## Determination of the biaxial strain in the (110) plane required for a target volume per atom in MgZnTl2H6 (Fm-3m)

The volume per atom of MgZnTl2H6 (Fm-3m) was calculated with GPAW at the PBEsol level for several values of the biaxial strain in the (110) plane, until a value of 11.864 Å³ was reached within 0.020 Å³. The search is limited to the values 0, +0.8, +1.6 and +2.4 %, at which calculations can be performed.

A first run at +0.8 % gave 12.007 Å³.

The value obtained so far was too high. Since stretching a crystal usually gives it more volume, the search moved to 0 %, which gave 11.871 Å³.

The deviation from the target of 11.864 Å³ is smaller than the tolerance, and the search was stopped at this point.